The question now is at which pressure the heat capacity at 300 K of KF (rock salt) reaches 23.09 J/(K·mol of atoms), to within 0.10 J/(K·mol of atoms). I answer it with PET-OMAD-S calculations in UPET 0.3.1. Keep in mind that the only settings I am able to compute are 0, 5, 10 and 15 GPa.

At 0 GPa I obtain 25.09 J/(K·mol of atoms). My first run used a setting at one end of the range, and the value came out too high. That leaves settings on one side only, so I try 5 GPa next, which gives 23.64 J/(K·mol of atoms).

The value moved towards the target without reaching it, so I go further, to 10 GPa. It gives 23.09 J/(K·mol of atoms). The result lies within the tolerance of the target, so I am done after three runs.